This part records a search among 16 films that contain boron for a minimum direct gap of 3.20 eV, within 0.10 eV. Each candidate was calculated on its own with PBEsol in the unnamed code.

For reference, this table shows the mean nearest-neighbour distance of each candidate from earlier calculations.

```
candidate          crystal structure                    film  mean nearest-neighbour distance (Å)
Ga2InB2Sb5(11-20)                R3m                   4.1 Å                                2.378
TaBO4(100)                  I4_1/amd                   9.3 Å                                1.559
InBP2(11-20)                     R3m                   5.4 Å                                2.071
In2BAs3(100)                    Imm2                   5.9 Å                                2.255
AlIn2BN4(100)                    I-4                  11.4 Å                                1.712
BSbO4(110)                  I4_1/amd                   6.7 Å                                1.595
AlB2AsP2(11-20)                 P3m1                   6.7 Å                                2.031
B2PN(11-20)                     P3m1                   7.2 Å                                1.622
Sr2MgB2O6(100)                  C2/m                   7.9 Å                                1.652
Sr2MgB2S6(100)                  C2/m                  14.5 Å                                2.090
InAg2BS4(100)                    I-4                   8.3 Å                                2.102
AlGa2BAs4(11-20)                P3m1                   3.8 Å                                2.240
AlBP2(010)                        Cm                   6.6 Å                                2.002
InBSbN(11-20)                    R3m                   3.6 Å                                1.782
Al2B3SbN6(11-20)                   –  8 Å, Sb at the surface                                1.615
Ga4BN5(10-10)                      –  14 Å, B at the surface                                1.811
```

For films that contain boron, the earlier data suggest a pattern: the mean nearest-neighbour distance and the minimum direct gap mostly move in opposite directions. So when I needed a smaller minimum direct gap, I looked at candidates with a larger mean nearest-neighbour distance.

1. The search began with InBP2(11-20), which gave a minimum direct gap of 0.45 eV.
2. Since the result was too low, the next candidate needed a smaller mean nearest-neighbour distance. I chose TaBO4(100), with 1.559 Å, and got 3.14 eV.

That matches the target of 3.20 eV within the tolerance, which makes this crystal the one sought. The search took two runs.